Among 10 crystals of space group C2/m, one with a mean nearest-neighbour distance of 2.10 Å, within 0.03 Å, was sought. Candidates were calculated one after another with SevenNet-0, using SevenNet.

The mean atomic mass was already known for each candidate and is listed below.

```
candidate     mean atomic mass (u)
LiInO                        45.92
HfSi2GeO8                    36.27
Cd4SiSnO8                    51.74
Mg5Cu2O7                     25.76
Pd3Bi2S2                    114.48
Mg2Sb2O7                     36.74
Ba2SiN2Cl2                   57.38
Pb4Te2SeS                   149.38
Sc2Ge3Te3Se3                 84.32
Ge3C                         57.48
```

For crystals of space group C2/m, earlier results indicated that the mean nearest-neighbour distance was mostly larger where the mean atomic mass was higher. This rule guided the search.

The first candidate was Pd3Bi2S2, whose mean nearest-neighbour distance came out as 2.47 Å. Since the value exceeded the target, the next candidate was Sc2Ge3Te3Se3, with a lower mean atomic mass of 84.32 u. Its result was 2.74 Å. The result for Sc2Ge3Te3Se3 moved away from the target, against the rule of thumb, so the mean atomic mass was not all that counted. To bring the value down, Mg5Cu2O7 was calculated next, its mean atomic mass being 25.76 u and thus lower. The result was 2.11 Å. The crystal therefore met the requirement, and the search stopped here.